# The static permittivity of YCuO2 (P6_3/mmc) as a function of pressure, and where it meets the target

The aim here is a static permittivity of 11.0 for YCuO2 (P6_3/mmc), accurate to 0.1, and the setting to vary is the pressure. All runs use PBE in VASP 6.6.1. It is worth stating the constraint explicitly: the only settings available for runs are 0, 3, 6, 9 and 12 GPa.

The first calculation is done at 9 GPa. It gives 10.1. That is too low, and from one run we cannot tell which way to go. So we try 3 GPa as well, which gives 10.8. If we draw a straight line through the last two points, it meets the target near 1.3 GPa. We take 0 GPa, the closest setting we have, and obtain 11.3. No available setting meets the tolerance. The target of 11.0 lies between the results for the neighbouring settings 0 GPa and 3 GPa, yet both miss it by too much. The nearest is 3 GPa, with 10.8, and linear interpolation places the target at roughly 1.8 GPa.